## Search over pressure for a target mean nearest-neighbour distance in Na2PtO6 (R-3)

At which pressure does the mean nearest-neighbour distance of Na2PtO6 (R-3) come to 1.7215 Å, within 0.0008 Å? PET-OMat-S+D3(BJ) calculations in UPET were used to find out. Runs were restricted to 0, 1.5, 3 and 6 GPa.

A first calculation at 3 GPa returned 1.7176 Å. The last result was too low. The next setting, 0 GPa, was chosen on the side indicated by the fact that pressure usually brings the atoms closer together. It gave 1.7260 Å.

A straight line through the last two runs reached the target at about 1.6 GPa. The nearest available setting was 1.5 GPa, which gave 1.7217 Å. The result met the target of 1.7215 Å within the tolerance, so no further runs were made.